The task is to determine the biaxial strain in the (110) plane at which the Fermi velocity of AuPt (P4/mmm) reaches 4.755 ×10⁵ m/s, within 0.007 ×10⁵ m/s. This is addressed by calculations with PBE in SIESTA. Calculations are available only at the following settings: -1, -0.5, 0, +0.5 and +1 %.

The search begins at 0 %, which gives 4.798 ×10⁵ m/s. This is above the target. As a single run does not show in which direction to move, a second run is made at +1 %. It gives 4.881 ×10⁵ m/s. The linear estimate based on the last two runs is approximately -0.52 %. The closest setting that can be used is -0.5 %, and it yields 4.756 ×10⁵ m/s. The result agrees with the target of 4.755 ×10⁵ m/s within the tolerance, so no further runs are needed.